Which of 11 gallium-doped crystals has a substitution energy of 0.209 eV, within 0.040 eV? The substitution energy is calculated with PBE in CP2K, one candidate at a time.

The table lists the change in volume per atom of every candidate, as known from earlier calculations.

```
candidate,crystal structure,defect,change in volume (%)
PdRuSi4,R-3m,"Ga-doped, cell of 24 atoms",0.921
Li2AlInS4,I-4,"Ga-doped, cell of 32 atoms",-1.660
CdZnS2,P-4m2,"Ga-doped, cell of 32 atoms",-0.039
Si2Ge,P-3m1,"Ga-doped, −1.2% biaxial strain in the (0001) plane, cell of 54 atoms",0.491
GeSn,zinc blende,"Ga-doped, cell of 32 atoms",-1.469
Si3Ge3N8,Pm,"Ga-doped, cell of 28 atoms",0.920
HfSiO4,F-43m,"Ga-doped, cell of 24 atoms",4.525
SiGe4C5,Cm,"Ga-doped, cell of 30 atoms",-0.102
Si,diamond,"Ga-doped, cell of 32 atoms",0.532
SiGe,P-6m2,"Ga-doped, cell of 32 atoms",0.498
SiGe5,R3,"Ga-doped, cell of 24 atoms",0.527
```

In earlier results for gallium-doped crystals, changes in volume per atom and substitution energies mostly rise together, a larger change in volume per atom going with a higher substitution energy. This guides the choice.

First: Ga-doped Li2AlInS4, giving −0.331 eV.

Too low. Next is Ga-doped GeSn, whose change in volume per atom is larger (−1.469 %). Result: −0.092 eV.

The result is too low. Ga-doped SiGe4C5, with the larger change in volume per atom of −0.102 %, follows and gives −0.173 eV.

Against the rule of thumb, Ga-doped SiGe4C5 lands further from the target. Change in volume per atom alone does not decide, and the search goes on. We need a higher result, which points to a larger change in volume per atom. Ga-doped Si2Ge, with 0.491 %, gives 0.208 eV.

This matches 0.209 eV within the tolerance, so this crystal is the one looked for.